Which of these 10 crystals that contain fluorine has a band gap of 6.4 eV, within 0.3 eV? The band gap is calculated for one candidate at a time with GLLB-SC in GPAW. The crystal structures were relaxed beforehand with PBEsol. The table below gives the mean atomic mass of each candidate, which is known beforehand.

```
candidate	structure	mean atomic mass (u)
Ca2ZnF6	Immm	28.8
BaZnAsF	P4/nmm	74.2
SnF2	P2_12_12_1	52.2
BaCa2F6	P-3m1	36.8
KCaCO3F	P-6m2	22.6
BaF2	fluorite	58.4
NaZnF3	Pnma	29.1
HgPb3F8	Pm-3m	81.2
Zn3CdF8	C2/m	38.4
Tl2SiF6	Fm-3m	61.2
```

For crystals that contain fluorine, the mean atomic mass and the band gap have mostly moved in opposite directions in earlier results. So we pick candidates with that in mind.

Candidate one is Ca2ZnF6, which gives 9.3 eV. The result is too high. We move to Zn3CdF8, whose mean atomic mass is higher at 38.4 u, and get 6.3 eV. This crystal meets the target, and we stop.